The question was which of 14 crystals that contain hafnium has a transverse speed of sound of 1.94 km/s, within 0.07 km/s. I calculated the transverse speed of sound one candidate at a time with PET-OMat-S in UPET 0.3.1. Earlier calculations already give the mean nearest-neighbour distance of every candidate, listed below.

\begin{tabular}{lrr}
\hline
candidate & structure & mean nearest-neighbour distance (Å) \\
\hline
Zr3Hf2TiN4 & Cm & 2.19 \\
HfFePd6 & P4/mmm & 2.76 \\
ZrHfTiN3 & I4mm & 2.19 \\
ZrHfCN & P4/mmm & 2.31 \\
Hf4Te3S5 & Cm & 2.63 \\
HfTiVN3 & Imm2 & 2.11 \\
HfTi2Ni2Si3 & Pm & 2.39 \\
KHf2FeO6 & Amm2 & 2.08 \\
ZrHfN2 & P-3m1 & 2.27 \\
HfTiNbWN4 & P2/m & 2.19 \\
HfSi4C5 & R3m & 1.93 \\
HfSi2GeO8 & Pmmm & 1.86 \\
Zr4HfC2N3 & R-3m & 2.30 \\
HfTiVN3 & P-3m1 & 2.14 \\
\hline
\end{tabular}

Earlier results for crystals that contain hafnium show that those with a larger mean nearest-neighbour distance mostly have a lower transverse speed of sound, so I used that to guide the choice. I started with HfSi2GeO8, which gave 4.50 km/s. Too high, so I picked Hf4Te3S5, whose mean nearest-neighbour distance of 2.63 Å is larger. Its result was 1.90 km/s. Since this is within the tolerance, this crystal is the answer, found after two runs.